## Tuning Ga5In2Sb5As2 (Cm) to a set strain normal to the plane through the biaxial strain in the (100) plane

Search for Ga5In2Sb5As2 (Cm): at what biaxial strain in the (100) plane is the strain normal to the plane equal to −0.49 %, within 0.06 %? Each run is a PET-OMat-S calculation in UPET. Runs are available only at -1, -0.5, +0.5 and +1 %.

The search starts at +0.5 %. The result is −0.30 %.

The value so far is too high. Since a crystal that is stretched in a plane usually gets thinner across it, the next setting is +1 %. It gives −0.60 %.

Result: no setting found. The target, −0.49 %, sits between the values for the neighbouring settings +0.5 % and +1 %. +1 % is nearest with −0.60 %. A linear estimate places −0.49 % at about +0.82 %.